Which of these 12 crystals of space group I4/mmm that contain oxygen has an elastic constant C13 of 48 GPa, within 2 GPa? We calculate the elastic constant C13 one candidate at a time with MACE-MPA-0 in MACE. We already have the formation energy for all candidates from earlier calculations. Here they are.

```json
[
  {"candidate": "Sb2SeO2", "formation energy (eV/atom)": -0.9686},
  {"candidate": "Y2PdO4", "formation energy (eV/atom)": -2.6967},
  {"candidate": "Bi2SO2", "formation energy (eV/atom)": -1.0966},
  {"candidate": "Bi2SeO2", "formation energy (eV/atom)": -1.1026},
  {"candidate": "Si2Bi2O", "formation energy (eV/atom)": -0.2826},
  {"candidate": "As2SeO2", "formation energy (eV/atom)": -0.5458},
  {"candidate": "Ca4ZnO5", "formation energy (eV/atom)": -2.7321},
  {"candidate": "BaO2", "formation energy (eV/atom)": -2.0362},
  {"candidate": "Rb2Li2Br2O", "formation energy (eV/atom)": -1.5670},
  {"candidate": "Li2Ta2CdO7", "formation energy (eV/atom)": -2.5091},
  {"candidate": "Gd2AsO2", "formation energy (eV/atom)": -2.7221},
  {"candidate": "Zr3NbO8", "formation energy (eV/atom)": -3.1972}
]
```

In earlier results for crystals of space group I4/mmm that contain oxygen, the elastic constant C13 was mostly lower where the formation energy was higher. This tells us which candidate to try next.

Starting with Sb2SeO2, we get 44 GPa. That is too low, so the next pick has a lower formation energy: Bi2SeO2, at -1.1026 eV/atom. It gives 54 GPa. Too high. We move to a higher formation energy and take Bi2SO2, with -1.0966 eV/atom, which gives 49 GPa. The search stops with this crystal, since it is the one we were looking for.